**Which pressure gives WTeS (R3m) the wanted band gap**

At which pressure does the band gap of WTeS (R3m) reach 1.446 eV, within 0.009 eV? We answer this with PBE0 calculations in PySCF 2.15.1. All structures had been relaxed beforehand with PBE+D3(BJ). Only the settings 0, 1, 2 and 4 GPa are available for runs.

Starting at 4 GPa gives 1.373 eV.

The first result, taken at an end of the range, was too low. This leaves only one direction open. Running with 1 GPa gives 1.497 eV.

The last two runs define a line that meets the target near 2.2 GPa. Running at 2 GPa, the nearest setting, gives 1.450 eV.

The deviation from the target of 1.446 eV is within the tolerance, so no further runs are needed.